Which of 14 crystals that contain silver has an elastic constant C11 of 26.39 GPa, within 5.00 GPa? To find out, I calculated the elastic constant C11 with PET-OMat-S in UPET for one candidate after another. For reference, this table shows the volume per atom of each candidate from earlier calculations.

| candidate | structure | volume per atom (Å³) |
|---|---|---|
| AgAuPd2 | Heusler | 16.6 |
| TiAg2Au | P4/mmm | 17.7 |
| Ag5W3 | Im-3m | 17.0 |
| La2AlAg5 | R-3m | 22.8 |
| Al3NiAg | P3m1 | 15.7 |
| InAgO2 | R-3m | 15.4 |
| InAgAu | half-Heusler | 23.1 |
| FeAgC2O6 | R-3 | 11.3 |
| In2AgAuPd2 | P-6m2 | 18.3 |
| Cs4AgRhC4 | P-3m1 | 30.5 |
| MgAgSb | P4/nmm | 22.8 |
| Al2AgAsSe2 | I-4m2 | 24.8 |
| In2Ag2Bi | P3m1 | 25.6 |
| Ag2SeS | R-3m | 19.6 |

The choice of candidates follows earlier results for crystals that contain silver: there, those whose volume per atom is larger mostly have an elastic constant C11 that is lower.

For the first candidate, AgAuPd2, I obtained 130.47 GPa. To bring the value down, I turned to a crystal with a larger volume per atom. That was Al2AgAsSe2, at 24.8 Å³, which gave 95.32 GPa. Since the result was too high, the next candidate needed a larger volume per atom. I chose Cs4AgRhC4, with 30.5 Å³, and got 28.31 GPa. This crystal is the one I was looking for, so the search ends here.